### The strain along [0001] under uniaxial stress at which Lu (hcp) reaches a given basal-plane product of resistivity and mean free path

The question here is what strain along [0001] under uniaxial stress brings the basal-plane product of resistivity and mean free path of Lu (hcp) to 15.728 ×10⁻¹⁶ Ω m², within 0.050 ×10⁻¹⁶ Ω m². Runs with r2SCAN in the unnamed code are used to find it. Calculations exist at -2, -1, 0, +1 and +2 %. Settings in between were not run.

At 0 %, the first calculation gives 15.462 ×10⁻¹⁶ Ω m². The value is below the target, and a single run does not show the direction to take. A second run at −2 % gives 15.028 ×10⁻¹⁶ Ω m². Following a straight line through the two most recent runs, the target would be met at roughly +1.2 %. At +1 %, the nearest setting, the result is 15.737 ×10⁻¹⁶ Ω m². This is within the tolerance, and the search ends after three runs.